### Which share of Ge replaced by Sn gives Si5Ge3 (Amm2) the shear modulus we want?

The task is to find the share of Ge replaced by Sn at which Si5Ge3 (Amm2) has a shear modulus of 34 GPa, within 1 GPa. I use PET-OMat-S in UPET for the calculations. You can choose among 0, 33.3, 66.7 and 100 %, since these are the settings at which runs can be done.

I begin with 0 %, which yields 54 GPa. My first run already used a setting at one end of the range, and its value came out too high. That leaves only settings on one side, so I try 33.3 % next. It gives 46 GPa. Still not far enough, although the direction is right. The run at 100 % gives 34 GPa. That is within the tolerance, which ends the search.